### Locating the biaxial strain in the (001) plane that yields a desired volume per atom for YPt3 (Cu3Au type)

Using CP2K with PBE, we search for the biaxial strain in the (001) plane that brings the volume per atom of YPt3 (Cu3Au type) to 17.795 Å³ within 0.020 Å³. No setting other than -1, 0, +1 and +2 % can be sampled.

At 0 %, the initial calculation yields 17.475 Å³. The value obtained so far is too low. It is known that stretching a crystal usually gives it more volume, so the search moves to +1 % and obtains 17.638 Å³. The last two results, joined by a straight line, meet the target at roughly +2.0 %. At +2 %, the nearest setting, the calculation yields 17.795 Å³. No further adjustment is required, as this result meets the tolerance.